To find a crystal among 11 crystals of space group Immm with a density of 10.1 g/cm³ to within 0.3 g/cm³, sequential PET-OMat-S calculations were carried out in UPET. The previously known mean atomic mass of the candidates is tabulated below.

```
candidate,mean atomic mass (u)
CrGe2SeS2,56.7
Sc2MnS3,40.2
Ga4W,92.5
NiCu2,61.9
AlGa2N3,34.7
Sc3Ga2N5,34.4
Co2Ni5,58.8
Hf2NbC3,81.0
VNi2,56.1
WMo3,117.9
Ni3Pd2,77.8
```

The selection relied on a trend observed earlier for crystals of space group Immm: where the mean atomic mass was higher, the density was mostly higher as well.

We began with Sc3Ga2N5, which gave 5.3 g/cm³.

The result fell short of the target, so a candidate with a higher mean atomic mass was calculated next. For Hf2NbC3, with 81.0 u, the result was 11.1 g/cm³.

A linear estimate from the last two results indicated a mean atomic mass of about 73.0 u. The nearest remaining candidate, Ni3Pd2 (77.8 u), yielded 10.1 g/cm³.

This crystal was therefore identified as the one sought, and the search ended after three runs.